On the choice of pressure that gives Hf3Pt (P6_3/mmc) a desired mean nearest-neighbour distance

This section follows a search for the pressure that gives Hf3Pt (P6_3/mmc) a mean nearest-neighbour distance of 2.8448 Å, within 0.0020 Å, the mean nearest-neighbour distance being calculated with PBEsol in Quantum ESPRESSO. The search is confined to the settings 0, 2.5, 5 and 10 GPa, since these are the only ones at which a run can be made.

The first run, at 0 GPa, gives 2.8918 Å. It is known that pressure usually brings the atoms closer together. With the current value too high, this fixes the side on which the search must continue, and the run with 2.5 GPa returned 2.8786 Å. A linear estimate from the last two results places the target at about 8.9 GPa, so the next run is made at 10 GPa, the closest setting available, and gives 2.8435 Å. That is close enough to 2.8448 Å, so no further run is needed.